Determination of the share of O replaced by S that yields a prescribed lattice parameter a in ZnO (rock salt)

At which share of O replaced by S does the lattice parameter a of ZnO (rock salt) come to 4.866 Å, within 0.040 Å? This is determined below with PBEsol in VASP. The settings considered here are restricted to 0, 25, 75 and 100 %.

At 25 %, a value of 4.494 Å is obtained. As the value lies below the target and one run alone does not indicate the trend, 0 % is tried next, giving 4.274 Å. A straight line through the last two runs reaches the target at about 67 %. The nearest available setting, 75 %, gives 4.867 Å. The target of 4.866 Å is thus reached at 75 %, with 4.867 Å.